Picking from crystals that contain arsenic a crystal with the right minimum direct gap

The question was which of 9 crystals that contain arsenic has a minimum direct gap of 0.33 eV, to within 0.04 eV. I calculated the minimum direct gap for one candidate at a time with LDA in GPAW.

The mean atomic mass of every candidate is already known and is listed below.

```
candidate,mean atomic mass (u)
Al4AsP3 (Amm2),34.47
Al2In2SbAs3 (Pm),78.77
Ga4AsP3 (P-43m),55.84
Al4SbAs3 (Amm2),56.81
GaAlAs2 (R3m),61.64
Ga3As2P (I-4m2),65.00
AlGa2In2As5 (Cm),77.07
Ga4As3P (P3m1),66.83
Ca2AsI (R-3m),70.49
```

Earlier results for crystals that contain arsenic show that those with a higher mean atomic mass mostly have a smaller minimum direct gap, and I used that to guide the choice. I started with Al4SbAs3, which came out at 0.74 eV. That is too high, so the next candidate had a higher mean atomic mass: Ca2AsI, at 70.49 u. It gave 1.56 eV. The result for Ca2AsI moved away from the target, against the rule of thumb, so the mean atomic mass is clearly not all that counts. Since the result is above the target, I picked Al2In2SbAs3, whose mean atomic mass is higher, at 78.77 u. It came out at 0.36 eV. So this is the crystal in question, and the search ended after three runs.